For Sc2AlGaO6 (P-6m2), the biaxial strain in the (0001) plane is to be found at which the density comes to 4.556 g/cm³, with a tolerance of 0.009 g/cm³. The runs are done with PBEsol in SIESTA. Runs can be performed at the following settings only: -3.6, -2.4, -1.2 and 0 %.

The search is started at −2.4 %, where 4.493 g/cm³ results. Because stretching a crystal usually lowers its density, a value that is too low indicates on which side the next setting should lie. The setting −3.6 % was taken and yielded 4.558 g/cm³. Since the tolerance is satisfied, the search stops at this point, after two runs.